# Search over biaxial strain in the (001) plane for a set density of Ta3V3B8 (Cm)

Target: a density of 10.415 g/cm³ for Ta3V3B8 (Cm), within 0.020 g/cm³. To get there, the biaxial strain in the (001) plane is changed and each run is calculated in VASP 6.6.1 with PBEsol. We can set up runs at -3.6, -2.4, -1.2 and 0 % and at no other setting.

Beginning with -1.2 %, the value comes out at 10.092 g/cm³. Current value too low. As stretching a crystal usually lowers its density, -3.6 % is the setting to try now. It gives 10.411 g/cm³. That is within the tolerance of the target, so the search stops here.